Which of 8 crystals of four elements reaches a longitudinal speed of sound of 3.1 km/s, within 0.1 km/s? To answer this, the longitudinal speed of sound is computed with PET-OMat-S in UPET for one candidate at a time. The table below lists the mean nearest-neighbour distance of each candidate, as known from earlier calculations.

```
candidate     structure  mean nearest-neighbour distance (Å)
In4NiAuSn4           C2                               2.7386
Y2AlGaP4             Cm                               2.4658
AlGa2PN2           P3m1                               2.0053
Al3Ga3In2As8         C2                               2.5050
BaZrFe2O6        P4/mmm                               2.0961
ZrPtRuSi2         I-4m2                               2.4958
Co2Pd2Si3Ge          Pm                               2.3381
Ti4CrWN6           C2/m                               2.0909
```

Earlier results for crystals of four elements indicate that a larger mean nearest-neighbour distance mostly goes with a lower longitudinal speed of sound, and the workflow uses this to choose among the candidates. The search starts with BaZrFe2O6, and the calculation gives 6.1 km/s. This is too high, so the next candidate should have a larger mean nearest-neighbour distance. The choice is In4NiAuSn4, whose mean nearest-neighbour distance is 2.7386 Å, and it gives 3.0 km/s. This crystal is therefore the one the search was looking for, and the search ends after two runs.